# Finding the biaxial strain in the (0001) plane that gives Hf3Al3C5 (P6_3/mmc) the wanted in-plane stress

We seek the biaxial strain in the (0001) plane at which Hf3Al3C5 (P6_3/mmc) attains an in-plane stress of -8.274 GPa to within 1.000 GPa, determining it through r2SCAN calculations in the unnamed code. Only the settings -2, -1, +1 and +2 % are accessible to the calculations, which restricts the comparison to these points.

The opening run is made at -1 % and returns -5.533 GPa. The result so far was too high, and since more stretching needs more tensile stress, the next run used -2 %, which gave -11.532 GPa. The search thus closed without success. Between the adjacent settings -2 % and -1 % the result passes through the target of -8.274 GPa, yet neither of them lies within the tolerance. The nearer is -1 %, which gives -5.533 GPa, and linear interpolation between the two results points to a setting of about -1.5 %.